The aim is to find which of 9 crystals that contain gallium has a minimum direct gap of 0.7 eV, within 0.1 eV. The minimum direct gap is calculated for one candidate at a time with LDA+SOC in GPAW. Before the present calculations, each structure was relaxed with PBE+D3(BJ). For each candidate, the mean atomic mass is available in advance:

| candidate | mean atomic mass (u) |
|---|---|
| GaInSe2 (P6_3mc) | 86 |
| GaInS2 (P-6m2) | 62 |
| GaS (R3m) | 51 |
| Ga3InSe3S (P3m1) | 74 |
| GaInSe2 (P-6m2) | 86 |
| GaSe (P-6m2) | 74 |
| Ga3InSe2S2 (P3m1) | 68 |
| GaSe (R3m) | 74 |
| Al3Ga5S8 (P3m1) | 43 |

The candidates are crystals that contain gallium. For such crystals that contain gallium, earlier results link a higher mean atomic mass with a smaller minimum direct gap in most cases. The choice relies on this link. The first calculation, for GaSe (P-6m2), yields a minimum direct gap of 0.5 eV. Since the value is below the target, a crystal with a lower mean atomic mass is chosen next. This is Ga3InSe2S2 (68 u), which gives 0.7 eV. This crystal meets the target, which ends the search.